The aim was to find the thickness of a film with (100) faces at which the density of states near the Fermi level of VReSi4 (C2/m) reached 0.422 states/eV per atom, within 0.020 states/eV per atom. This was determined by calculations with PBEsol in VASP. Runs were possible only at the following settings: 7.7, 11.5, 15.3 and 19.1 Å.

Starting at 11.5 Å, the calculation gave a value of 0.536 states/eV per atom.

Being too high, the result called for a second run, since one run alone did not indicate the direction. At 19.1 Å, the value was 0.372 states/eV per atom.

The results at 11.5 Å and 19.1 Å bracketed the target. A run at 15.3 Å, which lay between them, gave 0.428 states/eV per atom.

As this was within the tolerance, the search stopped at that point.